Screening of crystals that contain magnesium for a set band gap

The aim is to find, among 13 crystals that contain magnesium, one with a band gap of 2.284 eV, within 0.200 eV. Candidates are calculated one at a time with PBE in Quantum ESPRESSO 7.5. The crystal structures had been relaxed with PBEsol before these calculations. The table lists the mean atomic mass of each candidate, which is already known.

```
candidate     structure  mean atomic mass (u)
Mg3Hg2SeS4          R3m                 68.13
Mg2NbBiN4         I-4m2                 50.82
MgGeN2              R3m                 31.24
MgZnO2             C2/m                 30.42
MgZnSi2O6          C2/c                 24.18
MgCdC2O6            R-3                 25.67
MgSnN2              R3m                 42.76
Mg3Cd2O5          I-4m2                 37.77
Mg4CdO5            Immm                 28.96
BaLi2MgAsPO8         P3                 29.24
Mg2BiSbN4         I-4m2                 54.42
MgS            wurtzite                 28.18
Lu2MgS4          spinel                 71.78
```

Guiding the choice here is a trend from earlier results for crystals that contain magnesium, in which a higher mean atomic mass mostly comes with a smaller band gap.

The search begins with Mg2NbBiN4, which gives 0.000 eV. BaLi2MgAsPO8 follows, as its mean atomic mass of 29.24 u is lower and the last result was too low. The result is 4.506 eV. A straight line through the last two results puts the target at a mean atomic mass of about 39.88 u. Of those left, Mg3Cd2O5 comes nearest (37.77 u), and it gives 0.954 eV. From a linear estimate through the last two results, the target lies near a mean atomic mass of 34.58 u. The closest remaining candidate is MgGeN2, at 31.24 u, giving 0.280 eV. Contrary to the rule of thumb, the value for MgGeN2 is further from the target, so more than mean atomic mass matters. The search proceeds. Since the result is too low, MgZnO2 is chosen for its lower mean atomic mass (30.42 u). It gives 2.274 eV. This is within the tolerance of the target, so this crystal is the one sought.